The aim is to identify which of 12 crystals of space group P-6m2 that contain silver has an elastic constant C13 of 71.1 GPa within 1.0 GPa. Candidates are calculated one after another with EAM in LAMMPS. The volume per atom of each candidate, known from earlier calculations, is listed below.

\begin{tabular}{lr}
\hline
candidate & volume per atom (Å³) \\
\hline
Co3Ag & 12.78 \\
Al7Ag & 16.96 \\
NiAg9 & 16.69 \\
AgAu2Pt & 16.50 \\
Co2AgPd & 13.74 \\
CoAg3 & 15.67 \\
TiCo2Ag & 14.38 \\
CoCu2Ag & 13.32 \\
CoCuAg2 & 14.58 \\
Co2CuAg & 13.02 \\
NiAg3 & 15.90 \\
AlCo2Ag & 14.04 \\
\hline
\end{tabular}

For crystals of space group P-6m2 that contain silver, it is known from earlier results that a larger volume per atom is mostly accompanied by a lower elastic constant C13. This trend is used to select the next candidate.

The search starts with AlCo2Ag, which gives 82.1 GPa. The last result exceeds the target. A candidate with a larger volume per atom is therefore calculated: CoCuAg2 (14.58 Å³), which yields 89.3 GPa. The result for CoCuAg2 moved away from the target, contrary to the rule of thumb, which shows that the volume per atom is not the only factor. The search is continued. A larger volume per atom is sought in the next candidate because the last result lies above the target. This leads to AgAu2Pt, with 16.50 Å³, which gives 108.7 GPa. Contrary to expectation, AgAu2Pt gives a value further from the target. This indicates that the volume per atom is not all that counts, and further candidates are considered. A larger volume per atom is sought in the next candidate because the last result lies above the target. This leads to Al7Ag, with 16.96 Å³, which gives 57.2 GPa. A linear estimate from the last two results places the target near a volume per atom of 16.84 Å³. The closest remaining candidate is NiAg9, at 16.69 Å³, which yields 71.4 GPa. The target is thereby met within the tolerance, and this crystal is taken as the one looked for.